## The maximum atomic spin moment of crystals that contain manganese and the search for a given value

I searched 12 crystals that contain manganese for a maximum atomic spin moment of 3.50 μB, allowing 0.03 μB. The calculations were made with r2SCAN in the unnamed code, one candidate after another. Earlier calculations provide the volume per atom for all of the candidates, which I list here.

| candidate | structure | volume per atom (Å³) |
|---|---|---|
| MnCd3Te4 | Pmm2 | 34.3 |
| MnPdSb | half-Heusler | 19.9 |
| LaMnSbO | P4/nmm | 21.7 |
| Mn2FeCo2Ni7 | Pm | 11.2 |
| MnCdTeSe | Cm | 30.1 |
| MnCuSb | half-Heusler | 18.8 |
| Mn4Co3Pd | P4/mmm | 12.4 |
| MgMnW2O8 | P2 | 11.2 |
| MnInAsSe | R3m | 27.2 |
| MnAu2 | I4/mmm | 16.7 |
| MnFeNiPt | Pmm2 | 13.2 |
| MnCuSb | I-4m2 | 18.8 |

Among crystals that contain manganese, a larger volume per atom has mostly gone together with a larger maximum atomic spin moment in earlier results, and this guided the search.

The search began with MnInAsSe, which gave 4.49 μB. That is too high, so I took a crystal with a smaller volume per atom next: Mn2FeCo2Ni7, with a volume per atom of 11.2 Å³. It gave 3.52 μB. This is the crystal sought. The search took two runs in total.